The question is which of 11 indium vacancies has a defect formation energy of 3.39 eV, within 0.20 eV. Candidates were calculated one after another with PBEsol using VASP.

The outward shift of the neighbours of each candidate, as known from earlier calculations, is listed in the following table.

| candidate | crystal structure | defect | mean outward shift of neighbours (Å) |
|---|---|---|---|
| AlInO3 | R32 | In vacancy, cell of 39 atoms | 0.13 |
| Ga2InN3 | I-4m2 | In vacancy, cell of 29 atoms | 0.08 |
| In6As5P | Cm | In vacancy (site 6 of 6), cell of 23 atoms | −0.28 |
| InAgSe2 | I-42d | In vacancy, cell of 31 atoms | −0.22 |
| Ga2InSb3 | Cm | In vacancy (site 2 of 2), cell of 23 atoms | −0.41 |
| In4CuAg | I422 | In vacancy, cell of 23 atoms | −0.05 |
| ZnAlInO4 | Imma | In vacancy, cell of 27 atoms | 0.06 |
| YInO3 | R32 | In vacancy, cell of 29 atoms | 0.33 |
| Al2InSb3 | I-4m2 | In vacancy, cell of 29 atoms | −0.47 |
| InP | rock salt | In vacancy, cell of 31 atoms | 0.14 |
| AlGaInN3 | P3m1 | In vacancy (site 2 of 2), cell of 35 atoms | 0.03 |

Earlier results for indium vacancies show that those with a larger outward shift of the neighbours mostly have a higher defect formation energy. This relation was used to guide the choice of candidates.

For the In vacancy in AlInO3, the first candidate, the calculation gave 7.35 eV.

A crystal with a smaller outward shift of the neighbours was needed after this high value, and the In vacancy in InAgSe2, at −0.22 Å, was calculated, giving 3.29 eV.

The search was accordingly concluded, this crystal being the one that was looked for.